Among 11 crystals that contain germanium, we look for one with a minimum direct gap of 0.305 eV, to within 0.070 eV. Candidates are calculated one after another with rVV10 in VASP. The geometries come from an earlier relaxation with PBEsol.

The following table lists the mean atomic mass of the candidates, which is known beforehand.

```
candidate	structure	mean atomic mass (u)
SiGe	wurtzite	50.4
SiGe5N8	Pm	35.9
Si7Ge5	Pmm2	46.6
Ge4SnTe5	Cm	104.7
Si6Ge7Sn	R3	56.8
SiGe	Cm	50.4
Si2GeC3	P3m1	27.5
ZrTiGe2O6	Pmm2	38.0
Ge3N4	I-43d	39.1
ZnGeSn2O6	R3	47.1
Si11Ge	P3m1	31.8
```

Earlier results for crystals that contain germanium show that those with a higher mean atomic mass mostly have a smaller minimum direct gap. This guides the choice of the next candidate. First candidate: SiGe (wurtzite), with 0.460 eV. Since the value exceeds the target, we move to a higher mean atomic mass and take Si6Ge7Sn, whose mean atomic mass is 56.8 u. The result is 1.068 eV. The rule of thumb fails for Si6Ge7Sn, whose result moved away from the target. So the mean atomic mass is not sufficient as a guide, and the search proceeds. To lower the result, Ge4SnTe5 is taken next, with a higher mean atomic mass of 104.7 u. It gives 0.321 eV. The tolerance is met, and the search ends with this crystal.